This report covers a search for the share of Sn replaced by Zr that gives SnO2 (Pa-3) a longitudinal speed of sound of 8.16 km/s within 0.05 km/s, based on r2SCAN+rVV10 calculations in VASP. Only 0, 25, 50, 75 and 100 % are available as settings for the runs.

A first run at 0 % gives a value of 7.25 km/s. Setting 25 % was chosen next. The first run, at the end of the available range, had given a value below the target, which leaves only settings on one side. The run with 25 % gives 7.45 km/s. Correct direction, insufficient step. Continuing to 75 % gives 7.82 km/s.

The last step went the right way but not far enough. The next run, at 100 %, gives 8.19 km/s. This is within tolerance of the target, and the search ends. Interpolation gives approximately 98.0 % for an exact value of 8.16 km/s.